At which strain along [010] under uniaxial stress does the volume per atom of FeCo2Ni2Ru (Pm) come to 11.63 Å³, within 0.01 Å³? This was determined from PBE calculations in VASP. The available settings are limited to -1, 0, +1 and +2 %.

The first run, at 0 %, gives 11.58 Å³. The value so far is too low. Since stretching a crystal usually gives it more volume, the next run uses +2 %, which gives 11.67 Å³. The linear estimate based on the last two points is about +1.1 %. Since +1 % is the nearest setting that can be used, it was run next and yields 11.63 Å³. The target of 11.63 Å³ is thus met within tolerance, and the search stops here.